Aim of these runs: find the strain along [001] under uniaxial stress at which the Fermi velocity of LiPd2Ge (Heusler) comes to 6.910 ×10⁵ m/s within 0.020 ×10⁵ m/s. Method: PBE, program: VASP 6.6.1. My calculations are restricted to -3, -2, -1 and 0 %, so the answer has to come from those runs.

I start at 0 %, which gives 6.975 ×10⁵ m/s. Result of the first run too high, and that run used the extreme setting at its end of the range. So I can only move one way. -1 % gives 6.918 ×10⁵ m/s. The result matches the target of 6.910 ×10⁵ m/s closely enough, so I end the search.